At what share of Ga replaced by B does GaAs (zinc blende) reach a lattice parameter a of 5.509 Å, within 0.040 Å? To find out, I run calculations with LDA in GPAW. The setup allows runs at 0, 25, 75 and 100 %, with no settings in between or beyond these.

Starting at 75 %, the calculation gives 4.976 Å.
That is lower than wanted. A second run at 25 %, to find the direction, gives 5.411 Å.
The direction was right, the step too short. At 0 % the value is 5.632 Å.
Between 0 % and 25 % the result passes the target of 5.509 Å, but neither of these two neighbouring settings lands within the tolerance. The nearest result is 5.411 Å, from 25 %. A straight-line estimate puts the target at about 14 %.